Zr3HfSe8 (P-4m2): adjusting pressure to reach a set mean nearest-neighbour distance

Goal: a mean nearest-neighbour distance of 2.6360 Å (within 0.0006 Å) for Zr3HfSe8 (P-4m2), reached by changing the pressure. Calculations were done with LDA in the unnamed code. Calculations could be set up at 0, 0.5, 1, 1.5 and 2 GPa and at no other settings.

We started at 0 GPa, which gave 2.6477 Å.

Because pressure usually brings the atoms closer together and the last result was too high, the next setting followed directly: 1 GPa. Its run gave 2.6417 Å.

A straight line through the last two runs reached the target at about 1.95 GPa. The nearest available setting was 2 GPa, which gave 2.6358 Å.

That result met the target of 2.6360 Å, and no further runs were made.